The aim is to find which of 10 crystals that contain magnesium has an effective hole mass of 0.16 mₑ, within 0.04 mₑ. The effective hole mass is calculated with PBEsol+D3 in GPAW 26.7.0, one candidate at a time. All structures had first been relaxed using PBEsol, and these calculations start from the relaxed geometries. From earlier calculations, the band gap is known for every candidate. The values are shown below.

```json
[
  {"candidate": "Mg2GeO4", "structure": "P-3m1", "band gap (eV)": 3.47},
  {"candidate": "MgZnHgTe3", "structure": "Imm2", "band gap (eV)": 0.69},
  {"candidate": "Mg2ZnO3", "structure": "P-3m1", "band gap (eV)": 3.07},
  {"candidate": "Mg3ZnS2O2", "structure": "Cmmm", "band gap (eV)": 2.17},
  {"candidate": "CaMg2Sb2", "structure": "P-3m1", "band gap (eV)": 0.71},
  {"candidate": "MgZn2S3", "structure": "P3m1", "band gap (eV)": 2.24},
  {"candidate": "MgZn2Te3", "structure": "P3m1", "band gap (eV)": 1.31},
  {"candidate": "Mg3Zn2CdTe6", "structure": "P31m", "band gap (eV)": 1.31},
  {"candidate": "Mg3ZnCd2Te6", "structure": "P31m", "band gap (eV)": 1.31},
  {"candidate": "MgZn2Se3", "structure": "P3m1", "band gap (eV)": 1.45}
]
```

Among crystals that contain magnesium, a larger band gap has mostly gone with a larger effective hole mass in earlier results, and the search makes use of this.

The first candidate is Mg3ZnS2O2, whose effective hole mass comes out as 1.18 mₑ.

This is too high, so the next candidate should have a smaller band gap: MgZn2Se3, with 1.45 eV. It gives 0.28 mₑ.

Because the last result is too high, the search moves to a crystal with a smaller band gap, namely MgZn2Te3 (1.31 eV). The result is 0.23 mₑ.

The result lies above the target, so the search turns to CaMg2Sb2, whose band gap of 0.71 eV is smaller. Its calculated value is 0.21 mₑ.

The value exceeds the target. The next choice is MgZnHgTe3, which has a smaller band gap of 0.69 eV, and the calculation gives 0.16 mₑ.

This is close enough to the target of 0.16 mₑ, and the search among the crystals ends here.